The target is a lattice parameter c of 6.3334 Å for GaP (wurtzite), with a tolerance of 0.0030 Å. The setting varied is the pressure. Each run uses SevenNet-0 in SevenNet. Runs were possible only at the settings 0, 0.5, 1, 1.5 and 2 GPa.

A first calculation at 0 GPa returns 6.3722 Å. The value obtained so far is too high. Since pressure usually shortens the lattice parameters, the search moves to 0.5 GPa. This run gives 6.3591 Å. The last two runs suggest, on a straight line, a setting of about 1.48 GPa. The closest available choice is 1.5 GPa, which gives 6.3336 Å. This is close enough to the target value of 6.3334 Å. The search therefore ends.